Degree of spin polarisation near the Fermi level as the selection criterion among crystals of space group P-6m2

The target was a degree of spin polarisation near the Fermi level of 56.20 %, within 0.90 %, among 8 crystals of space group P-6m2. Calculations used r2SCAN in GPAW, one candidate at a time. Before these calculations, the structures were relaxed with PBEsol.

Known values of the mean atomic mass for the candidates were as follows.

| candidate | mean atomic mass (u) |
|---|---|
| V2SbTe | 87.81 |
| Co3Ag | 71.17 |
| Cr2SbTe | 88.34 |
| Co3Ge2 | 64.41 |
| Fe2SbTe | 90.26 |
| Fe2AsBr | 66.63 |
| Co3Rh | 69.93 |
| Co3Pd | 70.80 |

Earlier results for crystals of space group P-6m2 showed that those with a higher mean atomic mass mostly had a lower degree of spin polarisation near the Fermi level. This trend guided the choice of candidates.

For Fe2AsBr, the first candidate, the result was 46.07 %. Since the value fell short of the target, Co3Ge2 was chosen for its lower mean atomic mass of 64.41 u. Its result was 55.77 %. It matched 56.20 % within the tolerance, which identified it as the crystal looked for. The search took two runs.